### Searching crystals that contain platinum for a given density

The task is to find, among 12 crystals that contain platinum, a crystal whose density is 13.00 g/cm³ within 0.40 g/cm³. I run PBEsol in VASP for one candidate after another.

I list the known mean atomic mass for each candidate here.

```
candidate	structure	mean atomic mass (u)
Ca4PtO6	R-3c	41.0
FePt3	P4/mmm	160.3
CrPdPt2	P4/mmm	137.1
Zn3Pt3Ge2	Pm	115.8
SrCuPt	Imma	115.4
LiPt7	Fm-3m	171.6
Co2NiPt4Ir	P4/mmm	143.6
Cu6AuPt	Fm-3m	96.7
FePd2Pt	Pmmm	115.9
CaPt2	cubic Laves	143.4
CoPtSi2	Pmc2_1	77.5
Fe3PdPt	P4mm	93.8
```

In earlier results for crystals that contain platinum, the mean atomic mass and the density mostly rise together: a higher mean atomic mass usually means a higher density. I let this guide the search.

For CoPtSi2, the first candidate, I get a density of 9.86 g/cm³. The result is below the target. I therefore choose SrCuPt, with a higher mean atomic mass of 115.4 u, and get 10.30 g/cm³. Too low. The next candidate should have a higher mean atomic mass, so I pick CaPt2 (143.4 u), which gives 13.00 g/cm³. It matches the target of 13.00 g/cm³ within the tolerance, so this is the crystal I was looking for.